Finding the pressure that gives CoCu5Sn2 (Pmm2) a chosen lattice parameter b

Calculations with PBE, run in VASP, can tell us at which pressure the lattice parameter b of CoCu5Sn2 (Pmm2) comes to 5.3236 Å, within a tolerance of 0.0060 Å. Only the following settings can be computed: 0, 2.5, 5 and 10 GPa.

The search opens at 0 GPa, with a result of 5.3890 Å.

It is known that pressure usually shortens the lattice parameters. Because the result obtained so far is too high, the next run uses 5 GPa, and it yields 5.3246 Å. With this, the target of 5.3236 Å is met within the tolerance, and no further runs are needed.